## Search for the biaxial strain in the (010) plane that gives GeSn (Imm2) a target density

The question is at which biaxial strain in the (010) plane the density of GeSn (Imm2) reaches 5.525 g/cm³, within 0.010 g/cm³. Calculations with PET-OMAD-S in UPET 0.3.1 answer it. Calculations can be performed at -1, 0, +1 and +2 % and at no other setting.

Run 1: 0 %. Result: 5.567 g/cm³. The last result was too high. It follows from physics that stretching a crystal usually lowers its density. The search accordingly proceeds to +2 %. The run gives 5.432 g/cm³.

By a straight line through the last two points, the target lies near +0.6 %. +1 % is the nearest setting available. It yields 5.500 g/cm³. The settings 0 % and +1 % are neighbours in the range. The target of 5.525 g/cm³ lies between their results. Neither result is within the tolerance. The closer one is +1 %, with 5.500 g/cm³. A straight line between the two results reaches the target at about +0.6 %.